The aim is to find, among 11 films with (11-20) faces, one with an electron affinity of 3.163 eV to within 0.040 eV. Each candidate was calculated in turn with HSE06 in VASP. The geometries used here come from an earlier relaxation with PBEsol. From earlier calculations, the candidates have the following band gaps:

```
candidate,crystal structure,film,band gap (eV)
MgZnO2(11-20),P3m1,9.8 Å,3.77
HgSe(11-20),wurtzite,6.5 Å,1.81
ZnCdHgSe3(11-20),P3m1,6.3 Å,2.17
AlGaCu2O4(11-20),P-3m1,7.3 Å,2.37
GaAlAs2(11-20),P3m1,4.0 Å,2.63
Al3GaSb4(11-20),R3m,10.9 Å,1.04
MgGeN2(11-20),P3m1,6.4 Å,2.25
Mg2AsCl(11-20),R3m,4.4 Å,2.38
CdTe(11-20),wurtzite,9.2 Å,2.48
MgCdTe2(11-20),R3m,9.2 Å,2.75
Li2BrCl(11-20),P3m1,12.0 Å,6.50
```

Earlier results for films with (11-20) faces suggest that the electron affinity is mostly smaller where the band gap is larger, and the search uses this as a guide.

1. First up is ZnCdHgSe3(11-20): its electron affinity comes out at 3.925 eV.
2. That is too high, so next is a crystal with a larger band gap: MgZnO2(11-20), at 3.77 eV. It gives 3.143 eV.

This crystal matches the target of 3.163 eV, and the search stops.